# Tuning the density of TiSi (Pnma) by pressure

We search for the pressure that brings the density of TiSi (Pnma) to 4.28 g/cm³ within 0.01 g/cm³, using PET-OMat-S in UPET. Runs are available at 0, 2, 4 and 6 GPa and at no other setting.

The first run, at 0 GPa, gives 4.22 g/cm³.

The value so far is too low. Since pressure raises the density, the search moves to 2 GPa, which gives 4.28 g/cm³.

That meets the target of 4.28 g/cm³ within the tolerance, and the search stops after two runs.